For LaAlO3 (cubic perovskite), the density should reach 6.60 g/cm³, give or take 0.01 g/cm³. The setting varied is the biaxial strain in the (001) plane, and each run uses r2SCAN+rVV10 in VASP. Runs are available only at the following settings: 0, +0.8, +1.6 and +2.4 %.

Starting at +0.8 %, the calculation gives 6.53 g/cm³. Going to 0 % is the natural next step, because the value is too low and stretching a crystal usually lowers its density. The run at 0 % gives 6.60 g/cm³. This is close enough to 6.60 g/cm³, so no further runs are needed.